For Ga3AlN4 (P3m1), the question is which biaxial strain in the (10-10) plane gives a minimum direct gap of 2.350 eV within 0.030 eV. It is answered with r2SCAN calculations, run in VASP. Structural relaxation had been done earlier, with PBEsol. Only the settings -2.4, -1.2, 0, +1.2 and +2.4 % are available for runs.

At 0 %, the first run yields 2.794 eV. This is too high. With only one run, the direction is not yet known, so a second run is made at +1.2 %. It gives 2.578 eV. A linear estimate from the last two results places the target near +2.5 %, so the next run is at +2.4 %, the closest setting. It gives 2.360 eV. This is close enough to the target to fall within the tolerance, and the search finishes with three runs.